Among 11 crystals that contain sulfur, the question is which has a minimum direct gap of 0.55 eV, within 0.06 eV. To answer it, candidates are calculated in turn with MS2 in VASP. Before these calculations, the structures had been relaxed with another method, r2SCAN. Before the search begins, the mean atomic mass is already available for every candidate, as shown below.

| candidate | structure | mean atomic mass (u) |
|---|---|---|
| Cu3PS3 | R3c | 45.40 |
| Ag4SiGeS6 | P1 | 60.38 |
| AgGaS2 | P3m1 | 60.43 |
| LaCuS2 | R-3m | 66.64 |
| Sc2Ge2Te4S | Cm | 86.40 |
| MgPbSeS | P-6m2 | 85.63 |
| K2P4S7 | C2/c | 32.81 |
| Tl3AsSe2S | Cm | 125.44 |
| Ag6SbPS6 | R3 | 70.88 |
| Ge2Bi2Te4S | Cm | 122.85 |
| Pb2SeS | R-3m | 131.36 |

For crystals that contain sulfur, previous results suggest a simple guide: where the mean atomic mass is higher, the minimum direct gap is mostly smaller. The candidates are picked with this in mind.

We begin with MgPbSeS. Its minimum direct gap comes out as 1.27 eV.

That is too high, so the next candidate has a higher mean atomic mass: Ge2Bi2Te4S, with 122.85 u. It gives 0.59 eV.

With this result the search is complete, and this is the crystal that was looked for.